Looking among crystals of three elements for one with the wanted maximum zone-centre phonon frequency without LO shift

Using PET-OMAD-S in UPET, the maximum zone-centre phonon frequency without LO shift of 11 crystals of three elements is calculated one at a time until one comes to 151 cm⁻¹, within 20 cm⁻¹. We already know the mean atomic mass of all the candidates. They are listed here:

| candidate | structure | mean atomic mass (u) |
|---|---|---|
| TaWN | P3m1 | 126.27 |
| Sc4AlN5 | I4/mmm | 27.68 |
| TiNiGe | half-Heusler | 59.73 |
| Al2In3P5 | I-4m2 | 55.33 |
| Si3GeC2 | I-4m2 | 30.15 |
| Ga2HgSe4 | I-4 | 93.70 |
| SiH2S | P4/mmm | 15.54 |
| SnPb4Se5 | I-4m2 | 134.24 |
| ScInPd2 | Heusler | 93.15 |
| W3MoSi8 | Cmmm | 72.68 |
| MgGeS3 | R-3 | 38.62 |

The choice was guided by earlier results for crystals of three elements, where those with a higher mean atomic mass mostly had a lower maximum zone-centre phonon frequency without LO shift.

First came Sc4AlN5. Its maximum zone-centre phonon frequency without LO shift came out at 769 cm⁻¹. Too high, so the search moved to a higher mean atomic mass. The next candidate, Ga2HgSe4 with 93.70 u, gave 250 cm⁻¹. The result lies above the target. The next candidate was TaWN, with a higher mean atomic mass of 126.27 u, and it gave 561 cm⁻¹. The result for TaWN did not follow the rule of thumb and moved away from the target. The mean atomic mass is clearly not the only thing that matters, so I kept going. Since the result is above the target, I moved to a higher mean atomic mass and took SnPb4Se5 (134.24 u), which gave 145 cm⁻¹. Since that is close enough to 151 cm⁻¹, this crystal is the one the search was meant to find, and the search ends after four runs.